Matching a desired minimum optical phonon frequency within a set of crystals that contain bismuth

Among 8 crystals that contain bismuth, I looked for one with a minimum optical phonon frequency of 81 cm⁻¹ within 3 cm⁻¹, calculating the minimum optical phonon frequency with PET-OMat-S in UPET for one candidate at a time. The following table gives the previously calculated bulk modulus for each candidate.

```
candidate          bulk modulus (GPa)
ScAlBi2 (R3m)                   35.13
PtBi4 (P4/nbm)                  65.33
Nb2BiAsS4 (P-3m1)               91.28
Al5BiP4 (I-4)                   70.49
RbBiP2Se6 (P2_1)                12.54
MnRhBiAs (P3m1)                 72.89
Y2Pt2BiSb (R3m)                 94.08
Cr2BiAsO6 (R3)                 118.45
```

I chose candidates using a trend seen in earlier results for crystals that contain bismuth: those with a higher bulk modulus mostly also have a higher minimum optical phonon frequency.

I started the search with ScAlBi2, whose minimum optical phonon frequency came out as 20 cm⁻¹. Since the result is below the target, the next candidate was Nb2BiAsS4, with a higher bulk modulus of 91.28 GPa. This gave 26 cm⁻¹. The result lies below the target, which calls for a higher bulk modulus. I took Cr2BiAsO6, at 118.45 GPa, and its calculation gave 81 cm⁻¹. This agrees with 81 cm⁻¹ within the tolerance, so no further candidates needed to be examined.